Pressure as a control parameter for the density of Cr (bcc)

Calculations with PBEsol in VASP are used to locate the pressure at which Cr (bcc) has a density of 8.00 g/cm³, within 0.01 g/cm³. Calculations are available only at 0, 3, 6 and 9 GPa.

At 0 GPa, the starting point, the value is 7.77 g/cm³. It is known that pressure raises the density. Given a result that is too low, the search continued with 6 GPa, which gave 7.93 g/cm³. A straight line through the last two runs reaches the target at about 8.6 GPa. The nearest available setting is 9 GPa, which gives 8.00 g/cm³. The value falls within the tolerance, which ends the search after three runs.